Strain along [0001] under uniaxial stress needed for a given volume per atom in Co3PtSnS2 (R-3m)

The question here is at which strain along [0001] under uniaxial stress the volume per atom of Co3PtSnS2 (R-3m) reaches 14.53 Å³, within 0.01 Å³. It is answered with PBEsol calculations in GPAW. For this question the available runs cover -1.6, -0.8, 0, +0.8 and +1.6 % only.

The first run, at 0 %, gives 14.48 Å³. So far the result is too low. It is known that stretching a crystal usually gives it more volume, so +1.6 % is the natural next step, and it gives 14.57 Å³. Taking a straight line through the previous two runs, the target falls at about +0.89 %, and the closest setting that can be used, +0.8 %, produces 14.52 Å³. This result lies within the tolerance, and the search ends.